At which biaxial strain in the (100) plane does FeCoNi (I4mm) have an in-plane stress of 3.141 GPa, within 0.300 GPa? This is determined with SevenNet-0 calculations in SevenNet 0.13.0. The answer must come from runs at -2, -1, +1 and +2 %, since these are the only settings that can be computed.

Starting at −1 % gives −1.510 GPa. More stretching needs more tensile stress. As the value is too low, +2 % is the next setting to try. It gives 2.991 GPa. The result lies within the tolerance, and no further runs are needed.